# BN (P-6m2): finding the biaxial strain in the (0001) plane that gives the wanted elastic constant C13

For BN (P-6m2), which biaxial strain in the (0001) plane gives an elastic constant C13 of 17 GPa? A result within 1 GPa counts. We find out with rev-vdW-DF2 in Quantum ESPRESSO. Keep the available settings in mind. They are -4.5, -3, -1.5 and 0 %, and nothing in between.

Our first setting is -1.5 %. It gives 8 GPa. This is below the target. One point alone shows no direction, so we add a run at -4.5 %. It gives 29 GPa. A straight line through the last two points meets the target at roughly -2.8 %. So we try -3 % next. The result is 17 GPa. Good, that is within the tolerance. No more runs are needed.

All the runs above are gathered in the next table. The order is the order in which they were run.

```
strain (%)	C13 (GPa)
-1.5	8
-4.5	29
-3	17
```